In this search, the setting that changes is the pressure, and the goal is a density of 3.28 g/cm³ for Na2CuCl3 (P-3m1), within 0.03 g/cm³. All runs use PBEsol in VASP 6.6.1. The calculations can only be carried out at a fixed set of settings, namely 0, 3, 6 and 12 GPa.

The first run, at 0 GPa, gives 3.07 g/cm³. It is known that pressure raises the density. Because the result obtained so far is too low, the next run uses 6 GPa, and it yields 3.46 g/cm³.

If the result changed in a straight line, the target would lie at about 3.2 GPa. The run at 3 GPa, the nearest available setting, gives 3.29 g/cm³. That result lies within the tolerance, and the search ends here, after three runs.